Which of 9 crystals that contain tellurium has an effective hole mass of 0.53 mₑ, within 0.03 mₑ? Calculations in VASP with PBE answer this, one candidate after another. All structures had already been relaxed with r2SCAN. This is a different method from the one used for the values. Earlier calculations give the band gap of each candidate. The table lists them.

| candidate | structure | band gap (eV) |
|---|---|---|
| Sc2GeTe2Se2 | I-4m2 | 0.4 |
| Zn2Pb3Te4Se | C2/m | 0.4 |
| CaTe2 | Pa-3 | 1.8 |
| WPb2TeO8 | I-4 | 2.5 |
| CaMg3Te8 | R-3 | 1.3 |
| GeSnTeSe | R3m | 0.4 |
| CaMgTe4 | P2_1/c | 1.4 |
| Zn4Te3Se | I-42m | 1.2 |
| MgTe2 | Pa-3 | 1.2 |

We use a rule from earlier results for crystals that contain tellurium. In these crystals, the effective hole mass mostly rises with the band gap. So a larger band gap points to a larger effective hole mass.

The first crystal tried is GeSnTeSe. The result is 0.21 mₑ. This is below the target. A larger band gap should help. Zn4Te3Se has a band gap of 1.2 eV, and its result is 0.20 mₑ. Zn4Te3Se did not bring the value closer to the target. The rule of thumb fails in this case. So the band gap does not settle everything. We go on with the search. Since the result is too low, the next candidate has a larger band gap. It is CaTe2, whose band gap is 1.8 eV. The calculation gives 0.92 mₑ. Drawing a straight line through the two latest results gives a band gap of about 1.5 eV. The nearest candidate left is CaMgTe4, with a band gap of 1.4 eV. Its result is 0.53 mₑ. CaMgTe4 gives 0.53 mₑ, which is close enough to 0.53 mₑ. The search took four runs.